The task is to find, among 12 crystals of space group R-3m that contain nitrogen, a crystal with an elastic constant C44 of 108.3 GPa, give or take 1.0 GPa. Calculations with PET-MAD-S 1.6, carried out in UPET, are made for one candidate after another. The table below lists, for each candidate, the formation energy obtained in earlier calculations.

```
candidate  formation energy (eV/atom)
ScZrN2                         -2.136
Zr2Hf3N5                       -1.939
Sc2Nb2CN3                      -1.338
Zr2Ti2CN3                      -1.726
ScTiN2                         -2.123
Al2In5N7                       -0.269
Hf2Mo2CN3                      -0.937
Zr2Nb3N5                       -1.463
AlRuN2                         -0.388
ScHfN2                         -2.143
Zr3HfN4                        -1.966
SiGe5N8                        -0.251
```

The choice of candidates is guided by what earlier results show for crystals of space group R-3m that contain nitrogen, namely that those with a higher formation energy mostly have a lower elastic constant C44.

1. The search begins with Zr2Nb3N5, which yields 160.3 GPa.
2. Because the last value is too high, the next candidate should have a higher formation energy. Al2In5N7, at -0.269 eV/atom, is chosen and yields 108.4 GPa.

This is within the tolerance around the target of 108.3 GPa, so the crystal sought has been found.